Finding a wanted band gap among crystals of space group R3m that contain oxygen

Using LDA in SIESTA, the band gap is calculated for candidates from a set of 11 crystals of space group R3m that contain oxygen, one after another, until one reaches 0.57 eV within 0.10 eV. Structural relaxation was done separately, with PBEsol, before the properties were calculated. The table lists each candidate together with its mean atomic mass, which is already known.

```
candidate  mean atomic mass (u)
MgZnO2                       30
Ga2O3                        37
In2O3                        56
Sc2ZnO4                      31
Al2O3                        20
AlGaHgO4                     52
Sc2O3                        28
HfSnNO                       82
K2TaNbO6                     45
ZnCuO2                       40
MgGaInO4                     39
```

The choice is guided by earlier results for crystals of space group R3m that contain oxygen, in which a higher mean atomic mass was mostly accompanied by a smaller band gap.

For the first candidate, Sc2O3, the calculated band gap is 2.84 eV. Because the last result is too high, the search moves to a crystal with a higher mean atomic mass, namely AlGaHgO4 (52 u). The result is 0.57 eV. Since this result is within the tolerance of the target value, the search among the candidates is complete.